**Screening crystals that contain lanthanum by band gap**

Among 10 crystals that contain lanthanum, we seek one whose band gap is 2.796 eV within 0.100 eV, calculating candidates one by one with PBEsol in VASP 6.6.1.

Each candidate's mean atomic mass is known from the outset and appears in the table that follows.

| candidate | mean atomic mass (u) |
|---|---|
| La2TiAlSe6 (P4/mmm) | 83 |
| LaSb3O8 (Cm) | 53 |
| NaLa2FeO6 (R-3) | 45 |
| SrLa2ZrO6 (P2_1/c) | 55 |
| LaGdAg4Sn4 (P4mm) | 120 |
| La2Zr2O7 (Cmc2_1) | 52 |
| LaAlS3 (I-4m2) | 52 |
| LaNbO4 (Pmc2_1) | 49 |
| La6MgIn (P4/mmm) | 122 |
| LaPO4 (I4_1/amd) | 39 |

Among crystals that contain lanthanum, a higher mean atomic mass has generally gone together with a smaller band gap in earlier results. The search makes use of this.

We begin with La2Zr2O7, which gives 3.702 eV. This is too high, so a crystal with a higher mean atomic mass is taken next: SrLa2ZrO6, whose mean atomic mass is 55 u. It gives 2.756 eV. The result agrees with the target of 2.796 eV to within the tolerance, so this crystal is the one required.